At which biaxial strain in the (001) plane does the density of W7Mo (C2/m) reach 17.98 g/cm³, within 0.05 g/cm³? EAM calculations in LAMMPS 22 Jul 2025 answer this. The entries for this crystal cover -2.4, -1.2, 0, +1.2 and +2.4 % and no other settings.

The first run, at 0 %, gives 18.09 g/cm³.

So far the value is too high. It is known that stretching a crystal usually lowers its density. Accordingly +1.2 % is tried next and yields 17.82 g/cm³. Neither 0 % nor +1.2 %, two neighbouring settings, gives a result within the tolerance, although the target of 17.98 g/cm³ lies between them. Setting 0 % is closer, with 18.09 g/cm³. The target would be reached at about +0.5 % on a straight line between the two.